# Search for the biaxial strain in the (11-20) plane that gives TiCo6Ge6 (P6/mmm) a target volume per atom

At which biaxial strain in the (11-20) plane does TiCo6Ge6 (P6/mmm) have a volume per atom of 12.814 Å³? A deviation of up to 0.030 Å³ is accepted. The search uses MACE-MPA-0 calculations run in MACE 0.3.16. The set of accessible settings is limited to -2, -1, 0, +1 and +2 %.

A first run at -1 % gives 12.987 Å³.

The current value is too high. It is known that stretching a crystal usually gives it more volume. The next setting is chosen on that basis. The run uses -2 %. It gives 12.834 Å³. This matches the target of 12.814 Å³ closely enough. The search ends.